Looking through crystals that contain oxygen for the right bulk modulus

The question was which of these 12 crystals that contain oxygen reaches a bulk modulus of 164.20 GPa, give or take 4.00 GPa. I worked through them one by one with BLYP in SIESTA.

For each candidate, the mean nearest-neighbour distance is known from calculations done before:

```
candidate                  mean nearest-neighbour distance (Å)
BaTiO3 (cubic perovskite)                                 2.21
KTaO3 (cubic perovskite)                                  2.20
SrTiO3 (cubic perovskite)                                 2.15
LaGa2BiO6 (R3)                                            2.10
TaAgO3 (cubic perovskite)                                 2.18
AuHO (Fddd)                                               1.91
ScGa2BiO6 (R3)                                            2.04
InHO (Fddd)                                               2.08
NaTaO3 (cubic perovskite)                                 2.17
TiSiO4 (F-43m)                                            1.68
PbTiO3 (cubic perovskite)                                 2.17
HfWO4 (P4/mmm)                                            2.18
```

Earlier results for crystals that contain oxygen show that those with a larger mean nearest-neighbour distance mostly have a higher bulk modulus, so I used that to guide my choice.

The first candidate was HfWO4. Its bulk modulus is 248.97 GPa. Too high. Next I took AuHO, whose mean nearest-neighbour distance is smaller (1.91 Å), and got 97.69 GPa. Following a straight line through the last two results, the target lies at a mean nearest-neighbour distance of about 2.03 Å. The nearest crystal left is ScGa2BiO6 (2.04 Å), and its result was 102.51 GPa. Too low. Next I took PbTiO3, whose mean nearest-neighbour distance is larger (2.17 Å), and got 167.83 GPa. So this is the crystal I was looking for, and I stopped after four runs.